Our question: which of 13 sheets that contain oxygen has an effective electron mass of 0.317 mₑ, within 0.070 mₑ? We calculate the effective electron mass for one candidate at a time, with r2SCAN+rVV10 in the unnamed plane-wave code.

Each candidate's band gap is known from earlier calculations. The table lists them.

| candidate | form | band gap (eV) |
|---|---|---|
| MoO3 | single layer | 2.2 |
| ZnGeSn2O4 | single layer | 2.7 |
| Tl2O | 4 layers | 1.0 |
| MgGeSn2O4 | single layer | 2.7 |
| ZnPbO2 | single layer | 2.1 |
| TiGeO3 | single layer | 2.0 |
| NiIClO8 | 2 layers | 1.8 |
| W4S3O5 | 2 layers | 1.0 |
| MgTiO3 | single layer | 4.0 |
| PbSeO3 | 2 layers | 3.8 |
| ZnPb2O3 | single layer | 2.3 |
| CrH2O2 | single layer | 1.1 |
| V2O5 | 2 layers | 2.3 |

Among sheets that contain oxygen, a larger band gap mostly goes with a larger effective electron mass. This guides our choice.

We start with CrH2O2. The result is 0.678 mₑ. Too high, so the next pick has a smaller band gap. That is Tl2O, at 1.0 eV, and it comes out at 0.334 mₑ. We have found the crystal we were looking for. The search is over.